Finding the biaxial strain in the (0001) plane that gives Zr2AlRh4Sb (R-3m) a chosen in-plane stress

We want the in-plane stress of Zr2AlRh4Sb (R-3m) to come to −3.8 GPa, give or take 0.6 GPa, by changing the biaxial strain in the (0001) plane. Each run is a calculation with r2SCAN in the unnamed plane-wave code. Only the following settings are available for runs: -2, -1, +1 and +2 %.

The run at −1 % comes first and gives −2.7 GPa. The value so far is too high. Since more stretching needs more tensile stress, the next setting should be −2 %. The run at −2 % gives −5.6 GPa. We are left with two neighbouring settings, −2 % and −1 %, whose results bracket the target of −3.8 GPa without either falling within the tolerance. The closer result belongs to −1 %: −2.7 GPa. A straight line through both results meets the target at about −1.4 %.